Objective: find the isotropic strain at which the shortest interatomic distance of YN (rock salt) reaches 2.499 Å within 0.005 Å. Each run is an r2SCAN calculation in the unnamed code. Runs are available only at the following settings: -2.24, -0.84, -0.54, 0, +0.73, +0.86 and +2.04 %.

At +0.73 %, the calculated value is 2.466 Å.

As stretching the lattice lengthens the bonds, a value that is too low indicates on which side to continue. The next run uses +2.04 % and yields 2.498 Å. This is within the tolerance, and the search ends.